# Density of Ca2CdSnCl8 (P4mm) as a function of pressure

Search for the pressure that brings the density of Ca2CdSnCl8 (P4mm) to 3.31 g/cm³, within 0.02 g/cm³. The values are calculated with PBE+D3(BJ) in VASP. Only the following settings are available: 0, 1.5, 3 and 4.5 GPa.

A first calculation at 0 GPa yields 3.02 g/cm³.

Because pressure raises the density and the current value is too low, the next setting to try is 3 GPa. This yields 3.31 g/cm³. The tolerance is met. The search stops here.